**Crystals of space group P1: a search on effective electron mass**

We look for a crystal among 12 crystals of space group P1 with an effective electron mass of 0.106 mₑ. A deviation of up to 0.009 mₑ is accepted. Each candidate is calculated separately with the unnamed plane-wave code at the PBEsol level. Earlier calculations give the minimum direct gap of each candidate. The table below lists them.

| candidate | minimum direct gap (eV) |
|---|---|
| ZrHf2Ge3N8 | 2.300 |
| Ge3Se4O2 | 1.500 |
| ZnGa2CdCu2S6 | 0.452 |
| ScAlGa4In2O12 | 2.157 |
| Zn2HgSe3 | 0.549 |
| ZnBe2Cd3O6 | 0.674 |
| ScAlGa2O6 | 3.226 |
| ZnBe2Cd3Se6 | 1.258 |
| ZnBe2Cd3Te6 | 1.355 |
| Zn2HgS3 | 1.012 |
| Al2GaInSbAs3 | 0.353 |
| ZnBe2Cd3S6 | 1.907 |

For crystals of space group P1, earlier results link minimum direct gap and effective electron mass. A larger minimum direct gap usually means a larger effective electron mass. The choice follows that link.

We start with ZnBe2Cd3S6. The result is 0.201 mₑ. Above target. The next choice is Ge3Se4O2, with a smaller minimum direct gap of 1.500 eV. Its result is 0.330 mₑ. Against expectation, Ge3Se4O2 lands further from the target. Other factors besides the minimum direct gap play a role. Since the value is too high, we look for a smaller minimum direct gap. Zn2HgS3 has 1.012 eV. It gives 0.178 mₑ. The last two results suggest, by a straight line, a minimum direct gap of about 0.781 eV. Among those left, ZnBe2Cd3O6 is nearest with 0.674 eV. It yields 0.181 mₑ. The result for ZnBe2Cd3O6 moved away from the target, against the rule of thumb. So the minimum direct gap is not all that matters. Since the value is too high, we look for a smaller minimum direct gap. ZnGa2CdCu2S6 has 0.452 eV. It gives 0.111 mₑ. This crystal meets the target of 0.106 mₑ within the tolerance. We stop here, after five runs.